Among 11 crystals of space group Cm, I searched for a mean nearest-neighbour distance of 1.5127 Å within 0.0300 Å, running rev-vdW-DF2 in VASP 6.6.1 for one candidate at a time.

Known beforehand for each candidate is its mean atomic mass:

```
candidate     mean atomic mass (u)
Cd2Si2As3Cl3                  61.2
Ga2InTeSe2                    90.0
Sb4TeSe5                     100.9
W4TeSe4S3                    106.3
GeBiSbTe4                    130.5
Te3CS                         85.4
B5SbN6                        21.7
In3Ag5O4                      79.0
Mn2P2Te3S3                    65.1
ZrHf2Te5S                    124.3
W4TeSe6S                     114.1
```

Among crystals of space group Cm, a higher mean atomic mass has mostly gone with a larger mean nearest-neighbour distance in earlier results, so the search uses that.

I started with Mn2P2Te3S3. Result: 2.3235 Å.

That is above target. Next is B5SbN6, with a lower mean atomic mass of 21.7 u. Result: 1.5067 Å.

This crystal meets the target within the tolerance. Total: two runs.